Calculations with PBEsol, carried out in the unnamed code for one candidate after another, are used to find which of 11 crystals that contain tin has a maximum zone-centre phonon frequency without LO shift of 156.4 cm⁻¹ within 30.0 cm⁻¹. For every candidate the bulk modulus is already known from earlier calculations. The table below collects these values.

<table>
<tr><th>candidate</th><th>bulk modulus (GPa)</th></tr>
<tr><td>Ge3Sn3N8 (R-3m)</td><td>198.9</td></tr>
<tr><td>HfSnS4 (I-4)</td><td>10.9</td></tr>
<tr><td>Si5GeSn2 (Cmm2)</td><td>72.8</td></tr>
<tr><td>Cu2HgSnTeSeS2 (Cm)</td><td>63.9</td></tr>
<tr><td>InCuSn (half-Heusler)</td><td>72.8</td></tr>
<tr><td>CuAuSn8 (C222)</td><td>61.9</td></tr>
<tr><td>Ge2SnN4 (Cc)</td><td>137.5</td></tr>
<tr><td>PtSnS4 (Imma)</td><td>45.0</td></tr>
<tr><td>ZrHfSn2O6 (R3m)</td><td>123.7</td></tr>
<tr><td>SrSi2Sn2 (P-3m1)</td><td>45.0</td></tr>
<tr><td>ZnSnO3 (R-3)</td><td>162.3</td></tr>
</table>

For crystals that contain tin, earlier results link a higher bulk modulus to a higher maximum zone-centre phonon frequency without LO shift in most cases. The choice of the next candidate follows this rule. We begin with Ge3Sn3N8, which gives 790.8 cm⁻¹. With the last value too high, CuAuSn8 is taken next, as its bulk modulus (61.9 GPa) is lower. The calculation yields 155.9 cm⁻¹. Here the target of 156.4 cm⁻¹ is met, and the crystal in question has been found after two runs.